**Finding the number of layers that gives MoS2 (R3m) a wanted effective hole mass**

At which number of layers does MoS2 (R3m) have an effective hole mass of 0.919 mₑ, within 0.020 mₑ? To find out, we run non-SCC DFTB+LJ calculations in DFTB+ 25.1 at several settings. Before these calculations, the structures were relaxed with PBE+D3(BJ), which is not the method used for the values themselves. Calculations are available only at 1, 2, 3 and 4 layers, so the answer has to be chosen from among these settings.

At 4 layers, the first run gives a value of 0.586 mₑ. We started at one end of the available settings, and the value there is too low. Only the settings on the opposite side can help, so the next run uses 2 layers and yields 0.674 mₑ.

The last step went the right way but not far enough, so the next run is at 1 layer, further on. It gives 0.906 mₑ. With this result inside the tolerance, the search is finished.